Calculations with PBEsol in GPAW are carried out at several settings of biaxial strain in the (110) plane in order to determine where the in-plane stress of Si (diamond) reaches -3.444 GPa, within 0.600 GPa. Calculations are available only at the following settings: -3, -1.5, +1.5 and +3 %.

At -3 %, the starting point, the calculation returns -6.119 GPa. The present value is too low. As more stretching needs more tensile stress, the appropriate next setting is -1.5 %. The calculation at this setting gives -3.150 GPa.

The deviation from -3.444 GPa is within the tolerance. The search is therefore complete after two runs. The setting at which the value would equal -3.444 GPa exactly is, by interpolation, about -1.65 %.